The aim is a band gap of 1.26 eV for AgCl (rock salt), within 0.02 eV, by changing the thickness of a film with (001) faces. Each setting was calculated with PBEsol, using VASP 6.6.1. Keep in mind that we can only run the calculations at 5.4, 8.2, 10.9 and 13.6 Å, so the answer has to be one of those settings.

Starting at 13.6 Å, the value is 0.82 eV. Starting at an extreme setting has a useful consequence here: the value was too low, so every remaining candidate lies on the same side. The next run used 8.2 Å and returned 0.97 eV. The value moved toward the target, though not far enough. Going further, to 5.4 Å, gives 1.26 eV. This is close enough to the target of 1.26 eV, and the search ends after three runs.